Calculations with r2SCAN, performed in the unnamed code, were used to establish at which pressure the lattice parameter c of ZrPbSeO2 (P4/mmm) came to 5.26 Å within a tolerance of 0.02 Å. Runs were possible only at the following settings: 0, 3, 6 and 12 GPa.

The search began at 0 GPa, where the result was 5.48 Å. The current value was too high, and because pressure usually shortens the lattice parameters, the search turned to the side this implied. At 6 GPa the result was 5.33 Å.

Although the previous step moved towards the target, it fell short, and a run at 12 GPa followed. The result was 5.21 Å. Between the neighbouring settings 6 GPa and 12 GPa the value passed the target of 5.26 Å, yet both results remained outside the tolerance. Setting 12 GPa gave the closest value, 5.21 Å, and a straight line through the two results reached the target near 9.5 GPa.